### Adjusting biaxial strain in the (0001) plane to reach a given band gap in SiO2 (P3_121)

This search finds the biaxial strain in the (0001) plane for which SiO2 (P3_121) reaches a band gap of 5.604 eV, with a tolerance of 0.010 eV. Runs use LDA in the unnamed code. The answer must come from runs at 0, +1.2, +2.4 and +3.6 %, since these are the only settings that can be computed.

At 0 %, the result is 5.827 eV.

The first run already used a setting at the end of the range, and its value came out too high. That leaves only the settings on one side of it, so the next run uses +2.4 %. It gives 5.675 eV.

A straight line through the last two runs reaches the target near +3.5 %. The nearest available setting, +3.6 %, gives 5.599 eV.

That meets the target within the tolerance. The search stops here after three runs.